The task is to find the strain along [0001] under uniaxial stress at which ZrNbC2 (R-3m) has a transverse strain of -0.18 %, to within 0.03 %. The calculations use PBE in VASP. For this question, results exist at -1.5, -0.75, +0.75 and +1.5 % only.

The first run, at -1.5 %, gives 0.36 %. Because a crystal that is stretched in one direction usually shrinks across it, a result that is too high tells us which side to search on. The next run uses +0.75 % and gives -0.18 %. This is within the tolerance, so the search ends here.